The question is which biaxial strain in the (001) plane gives LiInO (P4/mmm) a density of 5.85 g/cm³, within 0.01 g/cm³. It is answered by calculations with LDA, carried out in SIESTA. Calculations are available only at the following settings: 0, +0.5, +1 and +1.5 %.

The first run, at 0 %, gives 5.95 g/cm³. Because stretching a crystal usually lowers its density, a value that is too high points the search towards +0.5 %, where the result is 5.90 g/cm³. A linear estimate from the last two runs puts the target at about +1.00 %. The closest setting available is +1 %, and it gives 5.85 g/cm³. This value is acceptable, being within the tolerance, and the search concludes with three runs in all.